# The elastic constant C12 of crystals of space group P-3m1 and a search for a target value

We search 11 crystals of space group P-3m1 for one with an elastic constant C12 of 44 GPa. A deviation of up to 5 GPa is accepted. Each candidate is calculated in turn with MACE-MPA-0 in MACE 0.3.16.

Earlier calculations give the volume per atom of each candidate. The table lists them.

| candidate | volume per atom (Å³) |
|---|---|
| ScFeAu2O4 | 13.6 |
| CoNiS2 | 13.1 |
| Hf5TiC2N4 | 11.6 |
| ScIn2BiO6 | 14.5 |
| LaCeCu2Sn2 | 24.4 |
| La3Sb2S | 31.7 |
| NbAlTe2 | 24.2 |
| Ca2Li2Mg2O5 | 11.0 |
| ZrTa2SiC2 | 13.8 |
| Ta2NbC3 | 11.3 |
| Sc3GaCu4O8 | 12.8 |

Within crystals of space group P-3m1, crystals with a larger volume per atom mostly show a lower elastic constant C12. This comes from earlier results. It guides which candidate we try.

CoNiS2 is the first candidate. It gives an elastic constant C12 of 95 GPa. This result is too high. A crystal with a larger volume per atom is tried next. That is ScIn2BiO6, with a volume per atom of 14.5 Å³. It gives 132 GPa. The result for ScIn2BiO6 moved away from the target. This goes against the rule of thumb. So the volume per atom is not all that counts. The search goes on. Since the result is too high, the next candidate has a larger volume per atom. It is LaCeCu2Sn2, whose volume per atom is 24.4 Å³. The calculation gives 43 GPa. This crystal meets the target within the tolerance. No further candidates are needed.